**Search among crystals of three elements for a target longitudinal speed of sound**

This section searches 9 crystals of three elements for a longitudinal speed of sound of 4.803 km/s, within 0.060 km/s. Each candidate is calculated in turn with MACE-MPA-0 in MACE. For every candidate, the mean atomic mass is already known. It is given in the table below.

| candidate | mean atomic mass (u) |
|---|---|
| Cd4SeS3 (Pm-3m) | 78.1 |
| Ti2AlCu (I4/mmm) | 46.6 |
| Al2CoCu (P2/m) | 44.1 |
| Fe2CoCu (Cmmm) | 58.5 |
| ZnCdO2 (Cmmm) | 52.4 |
| Fe2CoPd (P3m1) | 69.3 |
| InBP2 (R3m) | 46.9 |
| Fe3CoB4 (Imm2) | 33.7 |
| TiAlCu (Imma) | 46.1 |

Among crystals of three elements, a higher mean atomic mass mostly goes with a lower longitudinal speed of sound. The search uses this to pick candidates.

1. The first run is for InBP2. It gives 4.882 km/s.
2. Too high a value calls for a higher mean atomic mass. The next candidate is ZnCdO2, at 52.4 u. The result is 4.832 km/s.

This is within the tolerance. This crystal is the one sought.